# Ga2InP3 (I-4m2): finding the right shear strain between [100] and [001] for a target band gap

We want the band gap of Ga2InP3 (I-4m2) at 0.927 eV, within 0.020 eV, and need the shear strain between [100] and [001] that gets us there. Method: PBE+D3(BJ), program: GPAW. All geometries had been relaxed with PBEsol before this step. The available settings are limited to 0, +2.25, +4.5 and +6.75 %, and the answer must be sought among these.

First run at 0 %: 1.293 eV. Since the first run already used an extreme setting and its value was too high, the search can only move one way. +4.5 % is next and gives 1.136 eV.

Right direction, not far enough yet. Next is +6.75 %: 0.920 eV. That meets the target: +6.75 % gives 0.920 eV, after three runs. By interpolation between runs, 0.927 eV exactly would sit at about +6.68 %.